Among 9 crystals of space group I4_1/a, a crystal with a Grüneisen parameter of 1.229 within 0.020 is sought. The Grüneisen parameter is calculated for one candidate at a time, with PBEsol in Quantum ESPRESSO.

The table below lists the Debye temperature of each candidate, taken from earlier calculations.

| candidate | elastic Debye temperature (K) |
|---|---|
| HfGeO4 | 521.53 |
| BaMoO4 | 293.83 |
| MoPbO4 | 267.28 |
| ZrSiO4 | 715.70 |
| BaWO4 | 259.40 |
| SrMoO4 | 363.68 |
| CaMoO4 | 413.36 |
| ZrGeO4 | 593.56 |
| WPbO4 | 235.60 |

Among crystals of space group I4_1/a, a higher Debye temperature has mostly gone with a smaller Grüneisen parameter in earlier results. The choice of candidate is guided by this.

The Grüneisen parameter of HfGeO4, taken first, comes out as 1.044. As the last value lies below the target, SrMoO4, with a lower Debye temperature of 363.68 K, follows. It yields 1.216. This is the crystal that was looked for. The search is concluded after two runs.